Among 13 crystals of 5 elements, one is sought whose volume per atom lies within 0.500 Å³ of 17.339 Å³. Candidates are calculated one after the other, using PBE+D3(BJ) in GPAW. The mean atomic mass is available for all candidates before the search. The list follows.

\begin{tabular}{lrr}
\hline
candidate & structure & mean atomic mass (u) \\
\hline
NbW2MoSe5S3 & Pm & 87.3 \\
In3Sb3Te4SeS4 & Cm & 95.2 \\
Al2Ga6Te3Se3S2 & Pm & 72.3 \\
Nb2Mo2Te3Se2S3 & Pm & 84.6 \\
ZrNbSn4Se6S6 & P3m1 & 73.6 \\
Al3Ga3Sb3AsP2 & P31m & 66.0 \\
Li3AlGaInO6 & Cm & 27.4 \\
Al3B3Sb2PN3 & P-62m & 35.8 \\
Bi4AsTeSe3Br & Cm & 135.5 \\
Al5Ga3Te2Se3S3 & P3m1 & 58.3 \\
ZrSn2Te3SeS2 & P3m1 & 94.9 \\
Al5Ga2InTe3Se5 & Pm & 72.9 \\
SiGe2SnSe4S4 & Pm & 61.3 \\
\hline
\end{tabular}

Earlier results for crystals of 5 elements show that a higher mean atomic mass mostly goes with a larger volume per atom. This guides the choice of candidates.

In3Sb3Te4SeS4 is calculated first. It gives 26.558 Å³. Above the target. The search turns to Al5Ga3Te2Se3S3, whose mean atomic mass is 58.3 u, a lower value. Its result is 24.690 Å³. This is too high. A crystal with a lower mean atomic mass is next: Li3AlGaInO6, with 27.4 u. It gives 9.403 Å³. By a straight line through the last two results, the target lies at a mean atomic mass of about 43.4 u. Among those not yet calculated, Al3B3Sb2PN3 is closest, with 35.8 u. Its result is 15.224 Å³. Search closed without a match after four runs. The results so far and the search rule put the wanted mean atomic mass between 35.8 u and 58.3 u. No untried candidate has a mean atomic mass in that interval. The closest result was that of Al3B3Sb2PN3, at 15.224 Å³.